Among 13 films with (100) faces, which one comes to a work function of 5.2 eV, within 0.1 eV? To find out, LDA calculations are run in GPAW 26.7.0, one crystal at a time. Here are the mean nearest-neighbour distances of all candidates, taken from earlier calculations.

```
candidate       crystal structure                    film  mean nearest-neighbour distance (Å)
Ta2NbAl9(100)                C2/m                  13.6 Å                                2.655
Mn3BP2(100)                     –   8 Å, B at the surface                                2.114
WMo(100)                     Cmmm                   7.8 Å                                2.620
TiTaSi2(100)                 Cmmm                  10.5 Å                                2.542
MoSiGe(100)                Pmn2_1                  10.1 Å                                2.495
NbAs2(100)                   C2/m                  12.1 Å                                2.591
NbMoAs2(100)                 Imm2                  10.0 Å                                2.511
SrSi(100)                       –  9 Å, Sr at the surface                                2.783
Rb2PdTe2(100)                Immm                   4.0 Å                                2.807
Nb2W3Mo2(100)                C2/m                  14.8 Å                                2.673
PdSe2(100)                   Pa-3                   6.2 Å                                2.452
HfTiSi3Ge(100)                 C2                   8.6 Å                                2.518
Nb2W2Mo(100)                 C2/m                  12.9 Å                                2.620
```

In previous results for films with (100) faces, the work function is mostly smaller when the mean nearest-neighbour distance is larger. That trend guides which candidate to try. For SrSi(100), the first candidate, the result is 3.4 eV. Below the target. Next is PdSe2(100), with a mean nearest-neighbour distance of 2.452 Å, which is smaller. The calculation gives 5.2 eV. Since this lies within the tolerance, the search ends with this crystal.